We search among 12 films that contain aluminium for one with a band gap of 2.37 eV within 0.10 eV, computing one candidate at a time with r2SCAN in VASP 6.6.1. For each candidate, the mean nearest-neighbour distance is known from earlier calculations. The table lists these values.

| candidate | crystal structure | film | mean nearest-neighbour distance (Å) |
|---|---|---|---|
| GaAlAs2(100) | Pmn2_1 | 8.0 Å | 2.4317 |
| NbAlO4(010) | P2_12_12 | 7.4 Å | 1.8617 |
| TiNbAl2Ru(110) | I4mm | 6.5 Å | 2.5885 |
| AlGaS3(010) | Cc | 6.4 Å | 2.2328 |
| NbAlCo2(110) | P4/mmm | 5.9 Å | 2.4966 |
| Al2InSbAs2(100) | Imm2 | 4.2 Å | 2.4617 |
| Al2InPN2(11-20) | P3m1 | 3.5 Å | 1.9153 |
| Al2In3As3P2(11-20) | R3m | 8.3 Å | 2.4517 |
| Al4GaSb2As3(11-20) | R3m | 8.3 Å | 2.4824 |
| Sr2AlPd2(100) | Fdd2 | 10.2 Å | 2.7330 |
| Al4PN3(11-20) | P3m1 | 8.2 Å | 1.9005 |
| Al3Cu2Ag(110) | P2/m | 7.1 Å | 2.4604 |

Among films that contain aluminium, a larger mean nearest-neighbour distance has mostly gone together with a smaller band gap in earlier results, and the search makes use of this.

Candidate one is NbAlCo2(110), which yields 0.00 eV. This is too low, so we take a crystal with a smaller mean nearest-neighbour distance next: NbAlO4(010), whose mean nearest-neighbour distance is 1.8617 Å. It gives 2.71 eV. A straight line through the last two results puts the target at a mean nearest-neighbour distance of about 1.9414 Å. Among the remaining candidates Al2InPN2(11-20) comes nearest (1.9153 Å), and it gives 2.34 eV. The value meets the target of 2.37 eV within the tolerance, so this crystal is the one we want.